### Target net spin moment per atom within films that contain ruthenium

Among 11 films that contain ruthenium, one with a net spin moment per atom of 1.117 μB is sought. The tolerance is 0.040 μB. Calculations run one by one with Quantum ESPRESSO and PBEsol.

The density of states near the Fermi level of every candidate is known from earlier calculations. It is listed below.

```
candidate           crystal structure                     film  DOS within 0.2 eV of the Fermi level (states/eV per atom)
Ti2Ru2SeO7(010)                     –  13 Å, Se at the surface                                                       0.61
AlCoNiRu(110)                   F-43m                    4.1 Å                                                       1.28
NiCuRu(010)                      Imm2                    3.6 Å                                                       1.35
Fe2Ni2Ru(110)                       –   8 Å, Ru at the surface                                                       1.09
FeIrRu(0001)                        –  13 Å, Fe at the surface                                                       1.24
CoRuSiGe(100)                    P2_1                    4.6 Å                                                       0.76
TiRuO4(010)                      Cmmm                    6.6 Å                                                       0.68
Al6Co2NiRu3(10-10)              P-3m1                    3.6 Å                                                       0.86
Co3IrRu(110)                     I4mm                    3.7 Å                                                       1.51
Co2Ru(100)                          –   9 Å, Co at the surface                                                       1.27
FeRu2(0001)                         –  13 Å, Fe at the surface                                                       1.36
```

This search draws on earlier results for films that contain ruthenium. In those, the net spin moment per atom was mostly larger when the density of states near the Fermi level was higher. The next candidate is chosen accordingly.

1. The calculation for Co2Ru(100) comes first. Its net spin moment per atom is 0.997 μB.
2. This is below the target. The next candidate should have a higher density of states near the Fermi level. The choice is NiCuRu(010) (1.35 states/eV per atom), which gives 0.487 μB.
3. The step to NiCuRu(010) went the wrong way. The rule of thumb does not always hold. The density of states near the Fermi level is one factor among others. A result that is too low calls for a higher density of states near the Fermi level. The candidate Co3IrRu(110) has 1.51 states/eV per atom. It yields 1.102 μB.

This is the crystal sought. The search stops after three runs.